A search over the share of Sn replaced by Ge for a chosen lattice parameter a of YPtSn (half-Heusler)

This search aims to find the share of Sn replaced by Ge at which YPtSn (half-Heusler) attains a lattice parameter a of 6.5512 Å, to within 0.0100 Å, using r2SCAN calculations in VASP 6.6.1. Only the settings 0, 25, 50, 75 and 100 % were available for the calculations, and any answer must be drawn from them.

The first run, at 0 %, gives 6.6198 Å. With the first run at a limit of the range and its value too high, the search could move in one direction only. It turned next to 25 %, and the result was 6.5714 Å. The direction was right, the distance not yet sufficient, so the next run at 50 % gives 6.5214 Å. Neither 25 % nor 50 % meets the target within the tolerance, even though these neighbouring settings give results on either side of 6.5512 Å. The smaller deviation belongs to 25 %, which gives 6.5714 Å, while a straight line between the two results reaches the target near 35 %.